## A crystal with a set effective hole mass, chosen from crystals that contain arsenic

This section searches 10 crystals that contain arsenic for one whose effective hole mass is 0.086 mₑ, within 0.003 mₑ. Each candidate is calculated in turn with r2SCAN in VASP 6.6.1. Earlier calculations give the following band gap for each of the candidates.

```
candidate             band gap (eV)
Ga2In2AsP3 (Pm)               0.651
SrSiAs2 (I-42d)               1.153
AlIn2AsP2 (I-4m2)             1.365
Ga5As4P (R3m)                 1.132
Al2In6Sb2As5P (Imm2)          0.329
AlGa2As2P (I-4m2)             1.777
Al3GaIn2SbAs5 (Cm)            1.014
AlGa2As3 (P3m1)               1.238
Al2In2Sb3As (Pmm2)            0.728
Ga8As5P3 (Amm2)               1.401
```

Among crystals that contain arsenic, a larger band gap has mostly gone with a larger effective hole mass in earlier results, and the search uses this as a guide. For the first candidate, AlIn2AsP2, the calculated effective hole mass is 0.208 mₑ. This is above the target, and Al2In6Sb2As5P is chosen next for its smaller band gap of 0.329 eV. It yields 0.087 mₑ. This matches the target of 0.086 mₑ, so the search stops with this crystal.